Using PET-MAD-S 1.6 in UPET, we look for the biaxial strain in the (100) plane at which NiSi (Pmmn) has a volume per atom of 11.285 Å³, give or take 0.007 Å³. The workflow supports runs at -2.4, -1.2, 0, +1.2 and +2.4 % and at no other settings.

The starting point is +2.4 %, with a result of 11.424 Å³. The value so far is too high. Since stretching a crystal usually gives it more volume, the next setting to try is 0 %, which gave 11.347 Å³. A linear estimate based on the last two runs gives about -1.9 %. The closest available choice is -2.4 %, which yields 11.288 Å³. That is within the tolerance, so the search stops here.